Question: at which thickness of a film with (001) faces does the surface energy of NiSi (P2_13) reach 0.88 J/m², within 0.01 J/m²? We answer this with r2SCAN calculations in the unnamed code. Only the settings 4.5, 6.7, 8.9 and 11.2 Å are available for runs.

Run 1 is at 6.7 Å and gives 0.95 J/m². The result lies above the target. A second run at 8.9 Å should show the direction. It gives 0.90 J/m². The direction was right, but the step was too small. The next run is at 11.2 Å, and it gives 0.88 J/m². This matches 0.88 J/m² within the tolerance. No further runs are needed.